**Finding the biaxial strain in its plane at which GeSe (single layer) attains a chosen band gap**

This section concerns the biaxial strain in its plane needed for the band gap of GeSe (single layer) to reach 1.01 eV, within a tolerance of 0.03 eV. I ran PBEsol calculations in GPAW at successive settings. Calculations can be carried out only at the following settings: -1.5, 0, +1.5 and +3 %.

I began at +3 % and obtained 1.11 eV. Starting from an extreme setting gave a value that was too high. With every remaining setting on one side, +1.5 % was tried next, and the result was 0.99 eV. The result agrees with the target within the tolerance, and the search was complete after two runs. Interpolating between the runs, exactly 1.01 eV would be reached at about +1.75 %.